### Searching crystals of space group Pm for a target band gap

Which of the 10 crystals of space group Pm reaches a band gap of 0.68 eV, within 0.02 eV, follows from calculations with LDA in PySCF 2.15.1, run for one candidate at a time. Before these calculations, a relaxation with rVV10 fixed the crystal structures.

Below, the table shows the mean atomic mass of each candidate, available beforehand.

<table>
<tr><th>candidate</th><th>mean atomic mass (u)</th></tr>
<tr><td>Ge4Se3S</td><td>69.9</td></tr>
<tr><td>Sn4Se3S</td><td>93.0</td></tr>
<tr><td>Ge2SnPbSe4</td><td>98.4</td></tr>
<tr><td>Pb4TeSeS2</td><td>137.4</td></tr>
<tr><td>Ge2SnPbSe2S2</td><td>86.7</td></tr>
<tr><td>Ge2SnPbS4</td><td>74.9</td></tr>
<tr><td>Zn3SnTeSe3</td><td>84.9</td></tr>
<tr><td>Ge3SnTeSe3</td><td>87.6</td></tr>
<tr><td>Ge4TeSeS2</td><td>70.2</td></tr>
<tr><td>Sn4TeSeS2</td><td>93.2</td></tr>
</table>

In earlier results for crystals of space group Pm, the band gap is mostly smaller when the mean atomic mass is higher. The candidates are chosen with this in mind.

The first result, for Ge4TeSeS2, is 0.71 eV.

Too high. A candidate with a higher mean atomic mass follows, namely Zn3SnTeSe3 at 84.9 u, and yields 0.67 eV.

This crystal meets the target of 0.68 eV, so no further candidate follows.